### Searching crystals of space group Cm that contain phosphorus for a chosen minimum direct gap

The target is a minimum direct gap of 2.37 eV, within 0.10 eV, and the candidates are 10 crystals of space group Cm that contain phosphorus. Calculations with PBE0@PBE in GPAW 26.7.0 are run for one of them at a time. The structures used here were not relaxed with the same method. They had been relaxed earlier with r2SCAN. The following table shows the mean atomic mass, which is known for every candidate.

| candidate | mean atomic mass (u) |
|---|---|
| AlGa3As3P | 61.49 |
| KPH2SeO3 | 24.88 |
| In5As2P3 | 81.69 |
| AlGaInP3 | 50.74 |
| AlGa2As2P | 57.87 |
| B4PN3 | 14.53 |
| AlIn2AsP2 | 65.58 |
| Ga6SbAs3P2 | 68.90 |
| AlGa2P3 | 43.23 |
| KPTeH2O3 | 30.96 |

Earlier results for crystals of space group Cm that contain phosphorus show that those with a higher mean atomic mass mostly have a smaller minimum direct gap, and this guides the choice.

For KPH2SeO3, the first candidate, the minimum direct gap is 5.99 eV. We are above the target, so we move to a higher mean atomic mass and take In5As2P3 (81.69 u). The result is 1.38 eV. The straight line through the two most recent results meets the target at a mean atomic mass near 69.49 u. So Ga6SbAs3P2 is next, at 68.90 u, and it gives 1.52 eV. The value falls short, so we go to AlGa2As2P, whose mean atomic mass of 57.87 u is lower. We obtain 2.72 eV. If we draw a straight line through the last two results, the target falls at a mean atomic mass of roughly 61.09 u. The closest candidate left is AlGa3As3P, at 61.49 u, which yields 2.40 eV. So this is the crystal in question, and no further candidates need to be checked.